Using CP2K 2026.2 at the PBE level, we looked for a crystal among 13 crystals of space group P6_3mc whose band gap is 2.7 eV, within 0.1 eV, one calculation at a time.

Each candidate's mean atomic mass, already known, is given below.

| candidate | mean atomic mass (u) |
|---|---|
| ScAl2N3 | 23 |
| VGaC2 | 36 |
| ScVSbP | 62 |
| HfTaC2 | 96 |
| TaBC2 | 54 |
| WC | 98 |
| Si2GeC3 | 27 |
| CaHClO | 23 |
| WN | 99 |
| MoSiC2 | 37 |
| Mg2Ti3O8 | 25 |
| Ge3Sn | 84 |
| Al2InN3 | 35 |

Earlier results for crystals of space group P6_3mc suggest that the band gap is mostly smaller where the mean atomic mass is higher, and the search uses this as a guide.

1. We began with WN, which gives 0.0 eV.
2. The result is below the target, so we moved to TaBC2, whose mean atomic mass is lower at 54 u. It gives 0.3 eV.
3. Too low. A lower mean atomic mass should help, so ScAl2N3 (23 u) comes next, giving 3.2 eV.
4. Linearly, the target should lie at a mean atomic mass of about 28 u. The nearest remaining crystal is Si2GeC3 (27 u), which gives 2.1 eV.
5. The value is too low, so the next candidate, Mg2Ti3O8, has a lower mean atomic mass (25 u). It yields 2.7 eV.

So this is the one, and the search is complete after five runs.